## Effect of pressure on the mean nearest-neighbour distance of Ge2SiN4 (Cc)

Calculations with PET-MAD-S 1.6, performed in UPET, are used to determine the pressure at which Ge2SiN4 (Cc) attains a mean nearest-neighbour distance of 1.760 Å, within 0.002 Å. Results may be obtained at 0, 4, 8 and 16 GPa, but not at intermediate or other settings.

The search begins at 0 GPa, where the result is 1.777 Å.

At this stage the result was too high. It is known that pressure usually brings the atoms closer together. Accordingly, the search moved to 4 GPa, where the calculated value was 1.769 Å.

A straight line through the last two runs reaches the target at about 8.5 GPa. The nearest available setting, 8 GPa, gives 1.761 Å.

As this is within the tolerance of the target value, no further runs were made. The search required three runs.

The runs described above are listed in the following table in the order in which they were carried out.

```
pressure (GPa)  mean nearest-neighbour distance (Å)
0                                             1.777
4                                             1.769
8                                             1.761
```